Target: an electron affinity of 4.019 eV, within 0.100 eV, among 12 films that contain oxygen. Each candidate is calculated in turn with PBEsol in GPAW. The geometries used here come from an earlier relaxation with HSE06. The candidates and their band gap, taken from earlier calculations:

```
candidate,crystal structure,film,band gap (eV)
ZrGe2O6(11-20),P-31m,9.8 Å,3.523
Li2O(311),antifluorite,9.7 Å,2.887
TiO2(101),I4_1/amd,7.0 Å,2.746
NbAlO4(010),P2_12_12,9.9 Å,2.188
HfO2(110),P2_1/c,10.8 Å,3.889
TeO2(100),P4_12_12,9.7 Å,2.805
SrTa2O6(11-20),P-31m,7.9 Å,4.109
ScVO4(101),I4_1/a,13.2 Å,2.560
HfGeO4(101),I4_1/a,13.2 Å,3.416
GaHO2(010),Pnma,4.5 Å,2.865
YTaO4(110),C2/c,4.7 Å,4.357
TaGaO4(010),P2/c,11.2 Å,3.004
```

Previous results for films that contain oxygen indicate that a larger band gap mostly comes with a smaller electron affinity. Candidates were chosen with this in mind.

A first calculation, for HfO2(110), gives 2.143 eV. Since the last value falls short of the target, a candidate with a smaller band gap is chosen. Li2O(311) (2.887 eV) gives 1.270 eV. Against the rule of thumb, Li2O(311) moved the result away from the target. Clearly the band gap is not the only factor, and the search goes on. Since the last value falls short of the target, a candidate with a smaller band gap is chosen. NbAlO4(010) (2.188 eV) gives 4.383 eV. Too high. Next comes ScVO4(101), whose band gap is larger (2.560 eV). Result: 4.001 eV. The crystal sought has been found.